Which biaxial strain in the (0001) plane gives MgTi2ZnO6 (R3) a mean nearest-neighbour distance of 1.9213 Å? The tolerance is 0.0006 Å. Runs with PBE in GPAW 26.7.0 settle this. Runs are available only at the following settings: -0.5, 0, +0.5 and +1 %.

Run one is at +1 %. It gives 1.9253 Å. The value so far is too high. It is known that stretching a crystal usually moves its atoms apart. The next setting is chosen on the side this points to. That setting is +0.5 %. It gives 1.9210 Å.

This lies within the tolerance, and the search ends. Interpolating between the runs gives about +0.535 % for exactly 1.9213 Å.